For MgBe2N2 (P-3m1), the strain along [0001] under uniaxial stress is varied until the calculated maximum zone-centre phonon frequency without LO shift equals 776.79 cm⁻¹ within 1.00 cm⁻¹. All runs use PBEsol in GPAW. Calculations are available only at the following settings: -1, -0.5, 0, +0.5 and +1 %.

The first run, at 0 %, gives 786.72 cm⁻¹.
This is above the target. As a single run does not show in which direction to move, a second run is made at +0.5 %. It gives 779.63 cm⁻¹.
The previous step moved toward the target without reaching it. A run further on, at +1 %, yields 772.60 cm⁻¹.
Although the results for +0.5 % and +1 % enclose the target of 776.79 cm⁻¹, neither lies within the tolerance, and no setting between them is available. The closest result is 779.63 cm⁻¹, obtained with +0.5 %. A linear estimate puts the required setting at about +0.70 %.